### Finding a target formation energy among crystals of two elements

The search covers 13 crystals of two elements. Target: a formation energy of −0.24 eV/atom, within 0.03 eV/atom. Each run is one MS2 calculation in VASP 6.6.1 for one candidate.

The table lists the volume per atom for each candidate. These values come from earlier calculations.

| candidate | structure | volume per atom (Å³) |
|---|---|---|
| SnSe | rock salt | 26.640 |
| WSi2 | I4/mmm | 13.323 |
| BiSb | zinc blende | 43.137 |
| TaMo | P4/nmm | 16.472 |
| CrN | WC type | 7.905 |
| Si3Sb4 | Fd-3m | 25.412 |
| ZnNi | P4/mmm | 11.398 |
| Ag3Au | Cu3Au type | 16.757 |
| SiGe | zinc blende | 21.422 |
| Si3As4 | Fd-3m | 19.392 |
| AuPb4 | Fd-3m | 31.314 |
| HfO2 | fluorite | 10.568 |
| Ta3Ga | Pm-3n | 16.866 |

In crystals of two elements, volume per atom and formation energy mostly rise together: a larger volume per atom goes with a higher formation energy. Earlier results show this, and we use it here.

For Ag3Au, the first candidate, the formation energy is −0.05 eV/atom.

Too high. We move to a smaller volume per atom and pick TaMo, whose volume per atom is 16.472 Å³. This gives −0.13 eV/atom.

The result is above the target. Next: a crystal with a smaller volume per atom, namely WSi2 (13.323 Å³). Result: −0.21 eV/atom.

This crystal meets the target of −0.24 eV/atom. The search ends after three runs.